The biaxial strain in the (0001) plane at which the minimum direct gap of CdZnS2 (P3m1) reaches 1.253 eV within 0.006 eV is sought. It is determined by PBEsol calculations with VASP 6.6.1. Calculations can be carried out only at -2, -1, 0, +1 and +2 %.

The first run, at 0 %, gives 1.285 eV. Too high. A second run at +2 % is needed to establish the direction and gives 1.318 eV.

A straight line through the last two runs reaches the target at about -1.9 %. The nearest available setting is -2 %, which gives 1.201 eV. The results at -2 % and 0 % bracket the target. The next run, at -1 %, gives 1.250 eV. The target of 1.253 eV is thus met within the tolerance, and the search is concluded after four runs.